Mean nearest-neighbour distance across crystals of space group P-3m1: progress toward a match

We have been working through 9 crystals of space group P-3m1 to find one with a mean nearest-neighbour distance of 2.456 Å, within 0.030 Å, by calculating the mean nearest-neighbour distance of each candidate in turn with MACE-MPA-0 in MACE 0.3.16. The mean atomic mass of every candidate is already known and is listed in the table below.

```json
[
  {"candidate": "AlGaAg2O4", "mean atomic mass (u)": 47.1},
  {"candidate": "Zr2HfGe3O9", "mean atomic mass (u)": 48.2},
  {"candidate": "Y3Sb2S", "mean atomic mass (u)": 90.4},
  {"candidate": "CaMg2Ni3H9", "mean atomic mass (u)": 18.3},
  {"candidate": "VWC2", "mean atomic mass (u)": 64.7},
  {"candidate": "LuScAl2O6", "mean atomic mass (u)": 37.0},
  {"candidate": "Ti4In2BO", "mean atomic mass (u)": 56.0},
  {"candidate": "PdIr5", "mean atomic mass (u)": 177.9},
  {"candidate": "K2PdC2", "mean atomic mass (u)": 41.7}
]
```

Among crystals of space group P-3m1, a higher mean atomic mass has generally gone together with a larger mean nearest-neighbour distance in earlier results, so the search was steered accordingly. A first calculation, for Zr2HfGe3O9, yielded a mean nearest-neighbour distance of 2.104 Å. The result was too low. We therefore chose a candidate with a higher mean atomic mass, Y3Sb2S with 90.4 u, and obtained 2.968 Å. The last two results, joined by a straight line, suggest a mean atomic mass of about 65.4 u. The nearest remaining candidate is VWC2 (64.7 u), for which we found 2.150 Å. After three runs, the search closes without finding the crystal it was looking for. The rule behind the search, applied to the results so far, calls for a mean atomic mass between 64.7 u and 90.4 u, but no candidate that remains untried lies within those bounds. Of the crystals computed, VWC2 came closest, with 2.150 Å.